A value of the thickness of a film with (11-20) faces is sought for which BeTe (wurtzite) has a minimum direct gap of 2.20 eV, within 0.03 eV. The minimum direct gap is calculated with PBEsol using Quantum ESPRESSO. Prior to these calculations, all structures were relaxed using PBE. Only the settings 4, 8, 12 and 16 Å can be used for runs.

At 8 Å, a value of 2.36 eV is obtained. As the result is too high and a single run does not indicate the direction, a second calculation is performed at 4 Å, yielding 2.86 eV. The change moved the value away from the target. A run on the other side, at 12 Å, gives 2.20 eV. The target of 2.20 eV is thus reached within the tolerance, and the search ends here.